Which of these 11 crystals of two elements reaches a Young's modulus of 87.6 GPa within 9.0 GPa? Running them in turn with LDA in CP2K.

Earlier calculations give the mean nearest-neighbour distance of each candidate. They are listed below.

| candidate | structure | mean nearest-neighbour distance (Å) |
|---|---|---|
| CoGe2 | fluorite | 2.40 |
| As3P | R-3m | 2.40 |
| Al2Co | antifluorite | 2.40 |
| ZrZn3 | Cu3Au type | 2.80 |
| AlN | wurtzite | 1.87 |
| ZnAg | WC type | 2.70 |
| GeTe | R3m | 2.81 |
| GeC3 | P-4m2 | 1.70 |
| Si7C | P-43m | 2.11 |
| SiGe7 | P-43m | 2.40 |
| CuO | zinc blende | 1.92 |

Among crystals of two elements, earlier results link a larger mean nearest-neighbour distance to a lower Young's modulus in most cases. The choice follows this. First calculation, Al2Co: 144.6 GPa. Over target, so larger mean nearest-neighbour distance next. Candidate ZnAg, mean nearest-neighbour distance 2.70 Å. Result: 103.0 GPa. Linear estimate for mean nearest-neighbour distance: 2.81 Å. GeTe is closest among those left, with 2.81 Å. Value 82.0 GPa. GeTe: 82.0 GPa. On target. Finished.